Calculations at the r2SCAN level in VASP are used here to find at which biaxial strain in the (010) plane the density of Na6ZnSn2 (C2/m) equals 3.04 g/cm³, within 0.01 g/cm³. Runs are possible only at the following settings: -2.4, -1.6, -0.8 and 0 %.

Starting at 0 %, the calculation gives 2.92 g/cm³.

So far the result is too low. It is known that stretching a crystal usually lowers its density. Following this, the search moves to -0.8 % and obtains 2.96 g/cm³.

From the last two runs, a straight line puts the target at about -2.40 %. Closest to that is -2.4 %, with a result of 3.04 g/cm³.

The search is complete after three runs, since the value meets the tolerance.